Worked exercise: from a list of 12 films that contain arsenic, identify one with an electron affinity of 4.721 eV, give or take 0.050 eV. The calculations use PBE in VASP 6.6.1 and are done one by one.

We begin with the band gap of each candidate, known from previous calculations and set out below.

```
candidate           crystal structure    film  band gap (eV)
BaCd2As2(10-11)                 P-3m1  10.6 Å           0.59
GaBAs2(11-20)                     R3m  11.2 Å           0.31
In3AsPN(11-20)                   P3m1   8.1 Å           0.56
AlInSbAs(11-20)                  P3m1  10.9 Å           0.82
Al5GaAs6(10-10)                  P31m  12.1 Å           1.33
AgBiAsI(11-20)                   P3m1   4.3 Å           1.19
In2AsP(11-20)                     R3m  10.7 Å           0.79
BAs(110)                  zinc blende  20.4 Å           0.31
Al2Ga2SbAs3(11-20)                R3m   4.2 Å           1.64
Ga6AsP5(100)                       C2   5.9 Å           0.40
GaAs(110)                 zinc blende  14.2 Å           0.73
Ga2SbAsP2(100)                   Imm2   3.9 Å           0.16
```

Among films that contain arsenic, a larger band gap has mostly gone with a smaller electron affinity in earlier results, and this guides which candidate to try.

We begin with GaAs(110), and its electron affinity is found to be 4.167 eV.

Too low, so a smaller band gap is wanted. We take BAs(110) (0.31 eV), which yields 4.753 eV.

This crystal is therefore the one we wanted, found after two runs.